Looking through crystals that contain chlorine for a target value of maximum zone-centre phonon frequency without LO shift

Question: which of 10 crystals that contain chlorine has a maximum zone-centre phonon frequency without LO shift of 329.4 cm⁻¹, within 10.0 cm⁻¹? The maximum zone-centre phonon frequency without LO shift is calculated for one candidate at a time, with PET-OMat-S in UPET. From previous calculations, the mean nearest-neighbour distance of each candidate is listed below.

| candidate | structure | mean nearest-neighbour distance (Å) |
|---|---|---|
| V4HCl | P-1 | 2.218 |
| Li4PCl | R-3m | 2.452 |
| AgCl | rock salt | 2.802 |
| CsK3Cl4 | R-3m | 3.250 |
| Ni3P2Cl2 | C2/m | 2.289 |
| Li2CoCl4 | Cmmm | 2.484 |
| CsRbCa2Cl6 | P4/mmm | 2.944 |
| PbClF | P4/nmm | 2.750 |
| LaTaP2Cl2 | R-3m | 2.613 |
| Cd2AsCl | P3m1 | 2.649 |

Choice of candidate uses a trend from earlier results: among crystals that contain chlorine, those with a larger mean nearest-neighbour distance mostly have a lower maximum zone-centre phonon frequency without LO shift.

1. Starting with Cd2AsCl, the maximum zone-centre phonon frequency without LO shift comes out at 202.0 cm⁻¹.
2. To bring the value up, Li2CoCl4 is chosen (mean nearest-neighbour distance 2.484 Å, smaller). Result: 329.8 cm⁻¹.

This is the crystal that was looked for, so the search stops here.